Which of 13 calcium vacancies has a defect formation energy of 2.152 eV, to within 0.500 eV? To answer this, the defect formation energy is calculated with PBE in Quantum ESPRESSO 7.5 for one candidate at a time. The table below lists the outward shift of the neighbours of each candidate, taken from earlier calculations.

| candidate | crystal structure | defect | mean outward shift of neighbours (Å) |
|---|---|---|---|
| Ca2NF | R-3m | Ca vacancy, cell of 27 atoms | 0.225 |
| SrCaCu2O4 | P4/mmm | Ca vacancy, cell of 31 atoms | 0.142 |
| SrCaC2O6 | Pmc2_1 | Ca vacancy, cell of 39 atoms | 0.274 |
| CaAl2Si2 | P-3m1 | Ca vacancy, +1% biaxial strain in the (0001) plane, cell of 29 atoms | −0.037 |
| CaAl2 | cubic Laves | Ca vacancy, cell of 23 atoms | −0.018 |
| CaMnSi | P4/nmm | Ca vacancy, cell of 23 atoms | −0.012 |
| CaF2 | I4/mmm | Ca vacancy, +1% biaxial strain in the (001) plane, cell of 23 atoms | 0.188 |
| CaCuO2 | P4/mmm | Ca vacancy, cell of 31 atoms | 0.149 |
| CaAg | Cmcm | Ca vacancy, cell of 23 atoms | 0.029 |
| Ca2Ge | I4/mmm | Ca vacancy, +1.5% biaxial strain in the (001) plane, cell of 23 atoms | 0.114 |
| CaSc2CO2 | I4/mmm | Ca vacancy, cell of 29 atoms | 0.288 |
| CaZnF4 | I4_1/a | Ca vacancy, cell of 23 atoms | 0.296 |
| Na2CaOF2 | P4/mmm | Ca vacancy, cell of 23 atoms | 0.183 |

Previous results for calcium vacancies indicate that the defect formation energy is mostly higher where the outward shift of the neighbours is larger. This relation informs the selection.

1. The search begins with the Ca vacancy in CaCuO2, whose defect formation energy is calculated to be 6.724 eV.
2. To lower the result, the search moves to a smaller outward shift of the neighbours, selecting the Ca vacancy in CaMnSi (−0.012 Å). The value obtained is 2.407 eV.

This identifies the crystal sought, and the search concludes after two runs.